Search for the share of As replaced by N at which AlAs (zinc blende) reaches a given volume per atom

Task: find the share of As replaced by N at which the volume per atom of AlAs (zinc blende) reaches 16.86 Å³, within 0.70 Å³. Each run calculates the volume per atom with LDA in Quantum ESPRESSO. Runs are possible only at 0, 25, 50, 75 and 100 %.

The first run, at 75 %, gives 12.74 Å³.

To find the direction from a result that is too low, a second run is made at 25 %, giving 18.51 Å³.

From a straight line through the last two results, the target lies near 39 %. At 50 %, the closest available setting, the result is 15.25 Å³.

Neither of the neighbouring settings 25 % and 50 % gives a result within the tolerance, although 16.86 Å³ lies between their results. The nearer result is that of 50 %, 15.25 Å³. The target would be reached at about 38 % on a straight line between them.

The complete list of runs, in chronological order, is as follows.

```
share replaced (%)  volume per atom (Å³)
75                                 12.74
25                                 18.51
50                                 15.25
```